The task was to find the biaxial strain in the (10-10) plane that brought the volume per atom of TaNbC2 (P-6m2) to 11.54 Å³, within 0.02 Å³. Calculations were done with PBEsol in CP2K. Runs were possible only at 0, +0.75, +1.5 and +2.25 %.

Starting at 0 %, we obtained 11.31 Å³.

The value was too low. Since stretching a crystal usually gives it more volume, the next run used +0.75 %, which gave 11.43 Å³.

A straight line through the last two runs reached the target at about +1.44 %. The nearest available setting was +1.5 %, which gave 11.54 Å³.

The value was within the tolerance, which ended the search.